Screening crystals that contain gallium by minimum direct gap

Goal: a minimum direct gap of 1.2 eV, within 0.1 eV, among 14 crystals that contain gallium. Method: SCAN in VASP 6.6.1, applied to one candidate after another. For each candidate, earlier calculations provide the mean nearest-neighbour distance. These values are collected below.

```
candidate,structure,mean nearest-neighbour distance (Å)
GaAlAs2,R3m,2.45
Y3Al3Ga2N8,Pm,1.96
YScGa2N4,I-4,2.03
GaBN2,R3m,1.65
GaIn3As3P,Pm,2.51
Al2GaInO6,P-3m1,1.91
ScGaN2,P-4m2,2.01
Al3GaInP5,R3m,2.38
AlGaInP3,P3m1,2.38
GaAlP2,P3m1,2.36
Al3Ga2In3N8,Pm,1.94
GaAs,wurtzite,2.45
ScAl6GaN8,C2/m,2.00
GaN,rock salt,2.11
```

We know something from earlier results. In crystals that contain gallium, the minimum direct gap is mostly smaller when the mean nearest-neighbour distance is larger. The search uses this.

First candidate: AlGaInP3, with a minimum direct gap of 1.5 eV. Above the target, so we move to a larger mean nearest-neighbour distance. GaAlAs2 (2.45 Å) yields 1.2 eV. This is the crystal we were looking for. Its result matches the target, 1.2 eV.